A target density: choosing among crystals of two elements

Here the search runs over crystals, not settings: 13 crystals of two elements, each calculated in turn with PBE in the unnamed plane-wave code, until one has a density of 7.45 g/cm³ within 0.20 g/cm³.

The mean atomic mass of every candidate is already known:

```
candidate           mean atomic mass (u)
Si5Ge (P3m1)                          36
Al3Cu (Cu3Au type)                    36
PN2 (Ibam)                            20
Cu2H3 (P6/mmm)                        26
KI (CsCl type)                        83
Be2Se (P6_3/mmc)                      32
MoP (P-6m2)                           63
MnCu5 (P4/mmm)                        62
AlRu (NiAs type)                      64
Ru5Mo (P-62m)                        100
LiF (P4/mmm)                          13
SnO2 (P4_2/mnm)                       50
KZr2 (fluorite)                       74
```

For crystals of two elements, earlier results suggest that the density is mostly higher when the mean atomic mass is higher. We let this guide the search.

We start with LiF. Its density comes out as 1.33 g/cm³. Since the value is too low, the next candidate has a higher mean atomic mass: MoP with 63 u, giving 7.25 g/cm³. This is the crystal we were looking for.